Target: mean nearest-neighbour distance of GaInN2 (Cm) equal to 2.011 Å within 0.002 Å, varying biaxial strain in the (010) plane. Method PET-OMAD-S, code UPET 0.3.1. There are no runs outside -1.2, 0, +1.2 and +2.4 %, so intermediate settings cannot be checked.

A first run at +2.4 % yields 2.022 Å. The value so far is too high. Since stretching a crystal usually moves its atoms apart, the next setting to try is 0 %, which gives 1.997 Å. The last two runs, joined by a straight line, reach the target at roughly +1.3 %. At +1.2 %, the nearest possible setting, the result is 2.010 Å. This meets the target within the tolerance. Total: three runs.

Below is the complete record of runs, in chronological order.

```
strain (%)  mean nearest-neighbour distance (Å)
2.4                                       2.022
0                                         1.997
1.2                                       2.010
```